Which of these 11 crystals that contain germanium has a density of 10.45 g/cm³, within 0.40 g/cm³? We calculate the density one candidate at a time with PBEsol in VASP 6.6.1. This table gives the known mean atomic mass for every candidate.

| candidate | structure | mean atomic mass (u) |
|---|---|---|
| Ag2HgGeTe3Se | Aem2 | 118.8 |
| Cs2GeSnCl6 | P4/mmm | 67.0 |
| LaMg2Ge2 | P-3m1 | 66.6 |
| Li2GeS3 | Cmc2_1 | 30.4 |
| HfGeO3 | P4mm | 59.8 |
| Hf3Co3SiGe2 | P-6 | 98.4 |
| Ti2GeO3 | P-6m2 | 36.1 |
| Co2Pt2GePb | P-6m2 | 131.3 |
| GeSnO4 | R-3m | 42.6 |
| Ta2SiGe | Pmm2 | 115.7 |
| Ge5SnPb4 | I-4 | 131.1 |

In earlier results for crystals that contain germanium, the density was mostly higher where the mean atomic mass was higher. This tells us which candidate to try next. The first candidate is Li2GeS3, and its density comes out as 2.52 g/cm³. Too low. We move to a higher mean atomic mass and take Hf3Co3SiGe2, with 98.4 u, which gives 11.32 g/cm³. Since that is too high, we choose Cs2GeSnCl6, with a lower mean atomic mass of 67.0 u, and obtain 3.59 g/cm³. After three runs, the picture is this: the rule points to a mean atomic mass somewhere from 67.0 u to 98.4 u, and we have no untried candidate inside that range. The nearest result came from Hf3Co3SiGe2, with 11.32 g/cm³.